For KF (rock salt), the density is to reach 2.343 g/cm³, within 0.050 g/cm³. The share of F replaced by H needed for this is found with PBEsol calculations in VASP. The available runs are limited to 0, 25, 50, 75 and 100 %.

The search starts at 75 %. This gives 1.782 g/cm³.
This is too low. One run does not show which way to go. So a second run is made at 100 %. It gives 1.514 g/cm³.
A straight line through the last two runs reaches the target at about 23 %. The nearest setting available is 25 %. It gives 2.316 g/cm³.
With this, the target is reached. Three runs were needed in total.